# Screening crystals that contain indium by volume per atom

Which of 9 crystals that contain indium has a volume per atom of 27.78 Å³, within 0.30 Å³? To find out, I calculated the volume per atom with r2SCAN in the unnamed code for one candidate after another. The table below gives the known mean atomic mass of every candidate.

```
candidate,mean atomic mass (u)
In2Pt (I4/mcm),141.57
In5As4N (R3m),88.78
Li2In2Ag (R3m),70.28
GaInTeSe (P4/mmm),97.78
GaIn3AsP3 (Cm),72.75
LuAl2InO6 (P4/mmm),43.97
Ga4In3As7 (R3m),81.99
GaInSe3 (C2/m),84.29
BaIn2 (Imma),122.32
```

For crystals that contain indium, the earlier data suggest a pattern: the mean atomic mass and the volume per atom mostly rise together. So when I needed a larger volume per atom, I looked at candidates with a higher mean atomic mass.

For the first candidate, LuAl2InO6, I obtained 9.78 Å³. The value lies below the target, so I went on to BaIn2, whose mean atomic mass is higher (122.32 u). It gave 32.61 Å³. Following a straight line through the last two results leads to a mean atomic mass of about 105.74 u. I ran GaInTeSe, the nearest remaining candidate at 97.78 u, and obtained 25.81 Å³. After three runs, I stopped the search without a match. Judging from the results so far and the rule that guided the search, the wanted crystal should have a mean atomic mass between 97.78 u and 122.32 u, but none of the untried candidates lies in that range. The closest result was that of GaInTeSe, at 25.81 Å³.